We look for a density of 4.59 g/cm³, within 0.20 g/cm³, among 13 crystals of space group Cmmm. Each candidate is calculated in turn with PW91 in SIESTA.

We already have the mean atomic mass for all candidates, as listed here.

| candidate | mean atomic mass (u) |
|---|---|
| Ni3Pt | 92.8 |
| SiSn3O8 | 42.7 |
| VGaO4 | 30.8 |
| VInO4 | 38.3 |
| YAl3N4 | 28.2 |
| Sr3ZrSn2O9 | 49.0 |
| TiNbO4 | 34.1 |
| TiTaN | 80.9 |
| MgZnO2 | 30.4 |
| TaPF | 77.0 |
| Co3NiSi8 | 38.3 |
| RhIrO4 | 59.9 |
| VAlO4 | 23.7 |

In previous results for crystals of space group Cmmm, the density is mostly higher when the mean atomic mass is higher. That trend guides which candidate to try.

1. We start with RhIrO4. Its density comes out as 9.21 g/cm³.
2. Since the value lies above the target, we take YAl3N4, whose mean atomic mass is lower at 28.2 u. Its result is 4.58 g/cm³.

So this crystal meets the target 4.59 g/cm³, and no further candidates need to be checked.